## Finding the biaxial strain in the (0001) plane that gives RbAuC2N2 (R-3) a chosen strain normal to the plane

Suppose we want the strain normal to the plane of RbAuC2N2 (R-3) to be -0.64 %, within 0.10 %. At which biaxial strain in the (0001) plane does this happen? We find out through calculations with PET-OMat-S, run in UPET. Only -1.6, -0.8, +0.8 and +1.6 % are available as settings for the runs, and any answer must be chosen from among them.

Our first calculation, at +1.6 %, yields -1.15 %. Since the result so far is too low and since a crystal that is stretched in a plane usually gets thinner across it, the sensible next step is +0.8 %. Running it gives -0.58 %.

That result is close enough to the target, -0.64 %, and the search ends after two runs. Interpolating between the calculated points, we estimate that the value would be exactly -0.64 % at roughly +0.884 %.